It is to be found which of 9 crystals of two elements reaches a volume per atom of 20.98 Å³ to within 0.50 Å³. For this, PET-MAD-S 1.6+D3(BJ) calculations in UPET 0.3.1 are run on one candidate at a time.

The following table gives the mean atomic mass, already known, for each candidate.

| candidate | mean atomic mass (u) |
|---|---|
| Na2Se (antifluorite) | 41.7 |
| HgTe (zinc blende) | 164.1 |
| CuBr (P6_3/mmc) | 71.7 |
| PF5 (P6_3/mmc) | 21.0 |
| CuBr (P4/nmm) | 71.7 |
| TiO2 (C222_1) | 26.6 |
| AlF3 (R-3c) | 21.0 |
| HfSe2 (Pa-3) | 112.1 |
| Ga2S3 (R-3c) | 47.1 |

The selection is guided by a trend seen in earlier results for crystals of two elements: where the mean atomic mass is higher, the volume per atom is mostly larger as well.

1. A first calculation was made for AlF3, giving 10.50 Å³.
2. Since the result was too low, CuBr (P6_3/mmc) was chosen next for its higher mean atomic mass of 71.7 u. A value of 21.28 Å³ was obtained.

Since this crystal meets the target, it is taken as the result of the search, which required two runs.